At which share of Ag replaced by Hg does GaAgO2 (R-3m) reach a distance to the site's neighbours of 2.2338 Å, within 0.0010 Å? This is answered with r2SCAN calculations in the unnamed plane-wave code. Only the settings 0, 7.69, 14.29 and 25 % are available for calculation.

Run 1 is at 7.69 % and gives 2.2194 Å. This is below the target. Since one run gives no direction, a second is made at 14.29 %. The result is 2.2334 Å. This result matches the target of 2.2338 Å within the tolerance. The search ends here, after two runs.